At which strain along [100] under uniaxial stress does the band gap of AlGaO3 (Cm) come to 2.958 eV, to within 0.006 eV? This question is addressed through PBE calculations carried out in VASP. Only the settings 0, +1.5, +3 and +4.5 % are open to calculation in the present work.

The initial run was made at +3 % and produced 2.919 eV. The result lies below the target. Since one run alone does not indicate the direction of change, a further calculation was performed at 0 %. It gave 2.994 eV. A linear estimate from the last two results places the target at about +1.4 %. The run was made at +1.5 %, the closest setting available, and yielded 2.956 eV. The tolerance is met, and the search is accordingly closed.